Target: an elastic constant C11 of 77 GPa, within 2 GPa, among 16 crystals that contain selenium. Calculations run one candidate at a time, with MACE-MPA-0+D3(BJ) in MACE 0.3.16.

Known volume per atom of the candidates, taken from earlier calculations:

```
candidate    structure  volume per atom (Å³)
Cd3Hg2SeS4         R3m                26.317
ZnCd4TeSe4         R3m                28.803
ScAlSe3           P3m1                24.078
P2Te2Se           R-3m                23.223
BiSbSe3            R3m                27.289
Ga2SeS           P-6m2                23.525
AlGaSeS           P3m1                23.308
GaTlTeSe           R3m                29.916
ZrHf2Se5S         P3m1                23.819
GaIn3Te2SeS       P3m1                30.391
BaSrSeO         P4/mmm                26.744
MgZn2Se3          P3m1                23.969
GeSn4Se10        P-3m1                24.955
Zn4TeSe3           R3m                24.165
Zr2Hf3Se7S3       P3m1                23.516
In2SeS          P6_3mc                28.788
```

For crystals that contain selenium, earlier calculations found a lower elastic constant C11 mostly where the volume per atom is larger. The next candidate is picked on that basis.

1. The first candidate is MgZn2Se3. Its elastic constant C11 comes out as 89 GPa.
2. That is too high, so the next candidate should have a larger volume per atom: GeSn4Se10, with 24.955 Å³, which gives 90 GPa.
3. The result for GeSn4Se10 moved away from the target, against the rule of thumb, so the volume per atom is not all that counts. The search goes on. Since the value is too high, BaSrSeO is tried next for its larger volume per atom of 26.744 Å³. It gives 95 GPa.
4. Contrary to the rule of thumb, BaSrSeO moved away from the target, so the volume per atom is not all that matters. The search continues. Since the value is too high, In2SeS is tried next for its larger volume per atom of 28.788 Å³. It gives 77 GPa.

Close enough to 77 GPa, so this crystal is the one looked for.